At which pressure does the lattice parameter c of TiNbO4 (I-4m2) come to 9.57 Å, within a tolerance of 0.04 Å? To answer this, a series of PBEsol calculations was run in VASP 6.6.1. Calculations are available only at 0, 2.5, 5 and 7.5 GPa, so the answer can be given only in terms of these settings.

The first run, at 5 GPa, gives 9.12 Å.

It is established that pressure usually shortens the lattice parameters. As the value found up to this point is too low, the search continued at 0 GPa, where the calculation gave 9.57 Å. At 0 GPa, the calculation gives 9.57 Å, which is close enough to 9.57 Å, and the search therefore stops after two runs.